### Finding the biaxial strain in its plane that sets the film height of PtO2 (single layer)

Which biaxial strain in its plane brings the film height of PtO2 (single layer) to 1.97 Å? We accept results within 0.01 Å. Each run is done with SIESTA 5.4.2 at the PW91 level. Runs can be done at -1.6, -0.8, 0, +0.8 and +1.6 % and nowhere else. Any answer has to come from one of these settings.

The first run, at +0.8 %, gives 1.88 Å. The result lies below the target. A second run at 0 % should show the direction. It gives 1.91 Å. The last two runs suggest, by a straight line, a setting of about -1.60 %. The closest we can use is -1.6 %. It gives 1.97 Å. That is close enough to 1.97 Å. We stop after three runs.